### A target Young's modulus among crystals of three elements

Among 14 crystals of three elements, we look for one whose Young's modulus is 157 GPa, to within 7 GPa. Each candidate is calculated in turn with PET-OMat-S, using UPET. We begin from the mean nearest-neighbour distance of the candidates, available from earlier calculations and listed below.

\begin{tabular}{lr}
\hline
candidate & mean nearest-neighbour distance (Å) \\
\hline
AlNiAg (I4mm) & 2.530 \\
Hg2TeS (P-4m2) & 2.698 \\
SrCuH3 (cubic perovskite) & 2.037 \\
Ga3InSb4 (R3m) & 2.710 \\
GaAlSb2 (P2/m) & 2.628 \\
Ti6GaSn (P-6m2) & 2.885 \\
Ag12SnSb3 (Fmm2) & 2.981 \\
YIn2N3 (C2/c) & 2.340 \\
CrPbO3 (cubic perovskite) & 2.114 \\
V3Pt2Re3 (P-6m2) & 2.667 \\
KMnF3 (cubic perovskite) & 2.308 \\
ZnRuB4 (Pmm2) & 1.897 \\
VWB4 (P-6m2) & 1.906 \\
Sr2Zn5Ag5 (P6mm) & 2.801 \\
\hline
\end{tabular}

For crystals of three elements, previous results indicate that the mean nearest-neighbour distance and the Young's modulus tend to move in opposite directions, those with a larger mean nearest-neighbour distance mostly having a lower Young's modulus. We use this to pick candidates.

Starting with Ti6GaSn, we find a Young's modulus of 75 GPa.

Since the value is too low, the next candidate is V3Pt2Re3, with a smaller mean nearest-neighbour distance of 2.667 Å. Its result is 156 GPa.

Since the result is within the tolerance, the search has found its crystal.